Among 10 crystals of space group P-6m2, I looked for one with a density of 3.45 g/cm³ within 0.08 g/cm³, calculating the density with MACE-MPA-0+D3(BJ) in MACE for one candidate at a time. For all candidates the mean atomic mass is available beforehand. I list it in the following table.

```
candidate  mean atomic mass (u)
MgAl2SiO6                    20
Y2GaInO6                     46
Y2GaInSe6                    84
AlInTe2                      99
AlGaB2N4                     22
MoSnS4                       57
TiSi3O8                      22
Sc2CdSnO6                    42
Na3AgC2O6                    25
Y2GaInS6                     55
```

The choice of candidates was guided by earlier results for crystals of space group P-6m2, in which a higher mean atomic mass was mostly accompanied by a higher density. I began with AlInTe2 and found a density of 5.02 g/cm³. The value exceeds the target. I therefore chose a candidate with a lower mean atomic mass, namely Y2GaInS6 (55 u), and obtained 3.94 g/cm³. Drawing a straight line through the two most recent points, I expect the target at a mean atomic mass of roughly 35 u. I therefore calculated Sc2CdSnO6, whose mean atomic mass of 42 u is the closest left, and obtained 5.20 g/cm³. With Sc2CdSnO6, the value went the wrong way, despite the rule of thumb. I conclude that the mean atomic mass is not all that counts, and I continued with the remaining candidates. With the result too high, I selected MgAl2SiO6, which has a lower mean atomic mass of 20 u. It yielded 3.46 g/cm³. This crystal is therefore the one I was looking for.